The question is which biaxial strain in the (0001) plane brings the band gap of Al2GaInO6 (R3) to 3.32 eV, within 0.01 eV. Each run uses PBEsol in VASP. The search is limited to runs at -3.6, -2.4, -1.2 and 0 %.

Run one: 0 %, with 3.04 eV. The first run used the extreme setting and gave a value that is too low, so only settings on one side remain. The next is -2.4 %, which gives 3.26 eV.

A straight line through the last two runs reaches the target at about -3.1 %. The nearest available setting, -3.6 %, gives 3.32 eV. That meets the target of 3.32 eV within tolerance. The search stops here, after three runs.